This section determines the biaxial strain in the (0001) plane for which Al4As3P (R3m) has an in-plane stress of 4.239 GPa, with a tolerance of 0.500 GPa. The calculations were done with UPET at the PET-MAD-S 1.6 level. Settings other than -3, -1.5, +1.5 and +3 % cannot be run.

The first run, at +1.5 %, gives 2.350 GPa.

Given that the present value is too low and that more stretching needs more tensile stress, the appropriate next setting is +3 %. It gives 4.446 GPa.

The deviation from the target is within the tolerance, which ends the search.